### Target uniaxial stress for MgZrBi2 (R-3m): scan of strain along [0001] under uniaxial stress

Calculations with PBEsol in VASP determine the strain along [0001] under uniaxial stress that brings the uniaxial stress of MgZrBi2 (R-3m) to 0.22 GPa within 0.04 GPa. The available settings are limited to -1, -0.5, +0.5 and +1 %.

At -1 %: -0.47 GPa.

Current value: too low. Because more stretching needs more tensile stress, the search moves to -0.5 % and obtains -0.23 GPa.

A straight line through the last two results points to about +0.44 %. The nearest setting, +0.5 %, gives 0.21 GPa.

This meets the target: 0.21 GPa at +0.5 %, reached in three runs.